For Na6S5O (P3), the volume per atom depends on the strain along [1-100] under uniaxial stress. The aim is to find the setting that gives 22.56 Å³ within a tolerance of 0.01 Å³, and MACE-MPA-0 calculations in MACE are used for this. Only a limited set of settings is available for the calculations, namely -1, 0, +1 and +2 %.

The first run, at 0 %, gives 22.65 Å³.

The next setting is fixed by the observation that stretching a crystal usually gives it more volume. As the present value is too high, the run is made at -1 %. It gives 22.56 Å³. The target of 22.56 Å³ is thus met within the tolerance, and the search is complete after two runs.